At what biaxial strain in the (001) plane does HfH2 (I4/mmm) reach a mean nearest-neighbour distance of 2.0209 Å, to within 0.0010 Å? To find out, we run PBEsol calculations in the unnamed plane-wave code at several settings. Calculations are possible at -1.6, -0.8, 0, +0.8 and +1.6 %, and at no other settings.

Running at -0.8 % first, we obtain 2.0247 Å. The current result is too high. It is known that stretching a crystal usually moves its atoms apart, so the search continues with -1.6 %. This gives 2.0202 Å. This meets the target within the tolerance. The search took two runs in total. For exactly 2.0209 Å, interpolation between the runs gives a setting of roughly -1.476 %.